Finding the biaxial strain in the (001) plane at which Ba2CuHgO4 (P4/mmm) reaches a given volume per atom

The task is to find the biaxial strain in the (001) plane that brings the volume per atom of Ba2CuHgO4 (P4/mmm) to 17.65 Å³, within 0.07 Å³. Each run is a calculation with PBEsol in VASP 6.6.1. The choice of setting is limited. A run can be made at -3, -1.5, 0, +1.5 and +3 % only.

At +1.5 %, the starting point, the value is 18.11 Å³.

So far the result is too high. It is known that stretching a crystal usually gives it more volume. The search therefore moves to −1.5 %. The value there is 17.43 Å³.

A straight line through the last two runs reaches the target at about −0.5 %. The nearest available setting is 0 %. It gives 17.77 Å³.

The settings −1.5 % and 0 % are neighbours, and the target of 17.65 Å³ lies between their results. Neither result is within the tolerance. The closest is 0 %, with 17.77 Å³. A straight line between the two results reaches the target at about −0.5 %.